In this example we had 14 crystals of three elements and wanted to find one with an effective electron mass of 0.412 mₑ, within 0.030 mₑ. We calculated the effective electron mass with PBE in CP2K 2026.2, one candidate at a time. For each candidate, the minimum direct gap was available from earlier calculations, and we gathered these values into the table below.

<table>
<tr><th>candidate</th><th>minimum direct gap (eV)</th></tr>
<tr><td>YTaO4 (Pmn2_1)</td><td>4.57</td></tr>
<tr><td>Ba3CaBr8 (Pm-3m)</td><td>3.82</td></tr>
<tr><td>Ga3AlAs4 (P3m1)</td><td>0.33</td></tr>
<tr><td>YAl3N4 (C2/m)</td><td>1.88</td></tr>
<tr><td>ScPS4 (I-4)</td><td>1.58</td></tr>
<tr><td>Si3C2O10 (C2)</td><td>5.99</td></tr>
<tr><td>CdSn5O6 (Cm)</td><td>1.39</td></tr>
<tr><td>SrSnO3 (R-3)</td><td>2.84</td></tr>
<tr><td>WMoO6 (P4/n)</td><td>0.48</td></tr>
<tr><td>Sn2TeS (Pm)</td><td>0.66</td></tr>
<tr><td>Mg5Te3Se2 (R3m)</td><td>1.71</td></tr>
<tr><td>SiSnC3 (R3m)</td><td>0.31</td></tr>
<tr><td>NbBiO5 (Cc)</td><td>0.69</td></tr>
<tr><td>Zr2Pb3O7 (I4/mmm)</td><td>2.03</td></tr>
</table>

We used a trend seen in earlier results for crystals of three elements: those with a larger minimum direct gap mostly had a larger effective electron mass. This guided which candidate we picked.

Our first calculation was for Ga3AlAs4, which gave 0.028 mₑ. Since the value was too low, the next candidate needed a larger minimum direct gap. We took YAl3N4 (1.88 eV), which gave 0.437 mₑ. This was the crystal we had been looking for, so the search stopped here.